The transverse strain of Mg2SiO4 (Imma) as a function of strain along [001] under uniaxial stress: locating a target value

At which strain along [001] under uniaxial stress does Mg2SiO4 (Imma) reach a transverse strain of -0.23 %, within 0.02 %? We determine this by PBEsol calculations with VASP 6.6.1. In this protocol, the allowed settings are fixed to -1, -0.5, +0.5 and +1 %. Intermediate settings cannot be run.

Run 1 is made at -1 %. Result: 0.23 %.

Known from physics: a crystal that is stretched in one direction usually shrinks across it. With the current value too high, the search moves to -0.5 % and obtains 0.12 %.

A straight line through the last two runs reaches the target at about +1.09 %. The nearest available setting is +1 %, which gives -0.23 %.

Since this value is within the tolerance, we stop here, after three runs.